### Screening of crystals of space group Fm-3m that contain oxygen for a given longitudinal speed of sound

Among 12 crystals of space group Fm-3m that contain oxygen, we seek one with a longitudinal speed of sound of 8.64 km/s within 0.10 km/s. The calculations use PBE as implemented in VASP, one candidate at a time. Each candidate is listed with its known mean atomic mass.

```
candidate  mean atomic mass (u)
Sr2ZrTiO6                  41.0
CaTa2O6                    55.3
Ba2HfTiO6                  59.7
K2NbSbO6                   38.9
BaCaZr2O6                  45.6
Ba2LuNbO6                  63.9
BaSrTi2O6                  41.7
Ba2HfPbO6                  75.6
TiSnPb2O6                  67.7
CaNb2O6                    35.8
Sr2HfGeO6                  52.2
Ba2LaNbO6                  60.2
```

Previous results on crystals of space group Fm-3m that contain oxygen indicate that the longitudinal speed of sound is mostly lower where the mean atomic mass is higher. The search relies on this trend.

We compute Ba2HfPbO6 first and obtain 5.35 km/s. Since the value is below the target, we try Sr2ZrTiO6, with a lower mean atomic mass of 41.0 u. This gives 7.50 km/s. This falls short of the target. The next candidate has a lower mean atomic mass. We choose CaNb2O6, with 35.8 u, which yields 8.70 km/s. With this result inside the tolerance, the search identifies this crystal and stops.